**Search among crystals of two elements for a given mean nearest-neighbour distance**

A mean nearest-neighbour distance of 1.8021 Å, with a tolerance of 0.0300 Å, is to be found among 13 crystals of two elements. Each candidate is calculated separately with r2SCAN+D4 in VASP. The following table lists the mean atomic mass of the candidates, which is known beforehand.

\begin{tabular}{lr}
\hline
candidate & mean atomic mass (u) \\
\hline
GdBi (rock salt) & 183.1 \\
Si3N4 (Fd-3m) & 20.0 \\
MgCl2 (CdI2 type) & 31.7 \\
GaSb (wurtzite) & 95.7 \\
SiC (WC type) & 20.0 \\
CdS (NiAs type) & 72.2 \\
BeI2 (Ibam) & 87.6 \\
SiTe2 (Ibam) & 94.4 \\
HgO (Pnma) & 108.3 \\
Bi2O3 (Fd-3m) & 93.2 \\
BiS2 (P6\_3/mmc) & 91.0 \\
CdSe (NiAs type) & 95.7 \\
HgSe (zinc blende) & 139.8 \\
\hline
\end{tabular}

Among crystals of two elements, mean atomic mass and mean nearest-neighbour distance mostly rise together according to earlier results. This trend was used to pick the next candidate. For HgSe, taken as the first candidate, 2.6709 Å is obtained. As the result is above the target, MgCl2 was chosen next for its lower mean atomic mass (31.7 u). This gives 2.4945 Å. The value is too high. A candidate with a lower mean atomic mass, Si3N4 at 20.0 u, was calculated next and yields 1.7984 Å. With the target of 1.8021 Å matched within tolerance, the search ends at this crystal after three runs.